### Selecting from crystals of three elements by band gap

We seek a crystal among 13 crystals of three elements with a band gap of 0.80 eV, within 0.08 eV. The band gap is computed for one candidate at a time. The calculations use LDA in GPAW 26.7.0. Before these calculations, the structures had been relaxed with HSE06+D3.

The mean atomic mass is known for all candidates. The table gives it.

```
candidate,mean atomic mass (u)
Bi4Sb2Se3 (P-3m1),146
AgCN (P6mm),45
CuC2N3 (Cmcm),22
BiSbS4 (Cm),76
ZrHfS4 (P2/m),66
ZrSn3Se8 (P-3m1),90
Bi2Se2S (R-3m),122
Zr3SeS5 (R3),57
AsOF (Cc),37
AlGa3Te10 (P1),108
GeSeS (Pc),61
Bi2TeSe2 (R-3m),141
PdPt3S8 (R-3m),79
```

Among crystals of three elements, a higher mean atomic mass mostly goes with a smaller band gap. Earlier results show this. We use it to pick the next candidate.

1. The first calculation is for Bi2Se2S. It yields 0.33 eV.
2. The value falls short of the target. We pick a lower mean atomic mass. AlGa3Te10 has 108 u and yields 0.54 eV.
3. The last two results define a straight line. It reaches the target at a mean atomic mass of roughly 91 u. The nearest candidate left is ZrSn3Se8, at 90 u, which gives 0.19 eV.
4. ZrSn3Se8 did not behave as expected. Its value moved away from the target. The mean atomic mass alone does not decide the result. We continue. Since the value is too low, we picked ZrHfS4, which has a lower mean atomic mass of 66 u. The result is 0.74 eV.

This crystal meets the target of 0.80 eV. The search stops here.